## Search over pressure for a wanted mean nearest-neighbour distance of SiC (P3m1)

The question was which pressure gave SiC (P3m1) a mean nearest-neighbour distance of 1.8571 Å, within 0.0020 Å. It was answered with calculations using Tersoff in LAMMPS. Only the settings 0, 5, 10 and 15 GPa were available for the runs.

Starting at 0 GPa, the calculated value was 1.8711 Å. Because pressure usually brings the atoms closer together, a result that was too high indicated which side to search next. The workflow ran 10 GPa and obtained 1.8457 Å. The last two runs, joined by a straight line, pointed to about 5.5 GPa. At 5 GPa, the closest available setting, the result was 1.8578 Å. With the result within the tolerance around the target of 1.8571 Å, the search was complete after three runs.